# Finding the pressure that gives MgGeO3 (R-3) the wanted minimum direct gap

The task is to find the pressure at which the minimum direct gap of MgGeO3 (R-3) reaches 6.75 eV, within 0.02 eV. We answer this with PBE0@PBE calculations in GPAW. The geometries come from an earlier relaxation with PBEsol. You can pick from 0, 1.5, 3 and 6 GPa, and no other settings are possible for the runs.

At 0 GPa, our first calculation gives 6.57 eV. The first run, at the outermost setting, gave a value that is too low. With that, the search can only move in one direction. Next comes 3 GPa, with a result of 6.74 eV. This value is close enough to the target, and we stop after two runs.